## Searching among crystals that contain gadolinium for a chosen volume per atom

The aim is to find which of 12 crystals that contain gadolinium has a volume per atom of 16.01 Å³, within 0.70 Å³. The volume per atom is calculated with PET-OMat-S in UPET, one candidate at a time.

Each candidate's mean atomic mass, which is already available, is given in the table below.

| candidate | structure | mean atomic mass (u) |
|---|---|---|
| GdInAu | P-62m | 156.35 |
| GdAgGe | P-62m | 112.58 |
| GdVO4 | I4_1/amd | 45.36 |
| GdNi2Ge2 | I4/mmm | 83.98 |
| GdCo2Ge2 | I4/mmm | 84.08 |
| LaGdPt2Bi2 | P-4m2 | 184.05 |
| GdCr2Ge2 | I4/mmm | 81.30 |
| GdMgNi4 | F-43m | 69.39 |
| LaGdH6 | R-3m | 37.78 |
| GdRu2Pb2 | I4/mmm | 154.76 |
| GdB3C3 | R3m | 32.24 |
| GdMg2 | cubic Laves | 68.62 |

In earlier results for crystals that contain gadolinium, candidates with a higher mean atomic mass have mostly had a larger volume per atom. This is used here to narrow the choice. The first candidate is LaGdH6, and its volume per atom comes out as 9.96 Å³. To raise the value toward the target, we move to a higher mean atomic mass with GdCo2Ge2, whose mean atomic mass is 84.08 u. Its result is 16.17 Å³. Its result matches the target of 16.01 Å³ within the tolerance, so the search stops after two runs with this crystal.